Using UPET with PET-OMat-S, we search for the biaxial strain in the (11-20) plane giving NaNbO3 (R3m) a density of 4.16 g/cm³, within 0.01 g/cm³. We can run at 0, +1.2, +2.4 and +3.6 % only.

First, at +1.2 %: 4.10 g/cm³.

It is known that stretching a crystal usually lowers its density. As the current value is too low, the search moves to 0 % and obtains 4.16 g/cm³.

The target of 4.16 g/cm³ is thus met within the tolerance after two runs.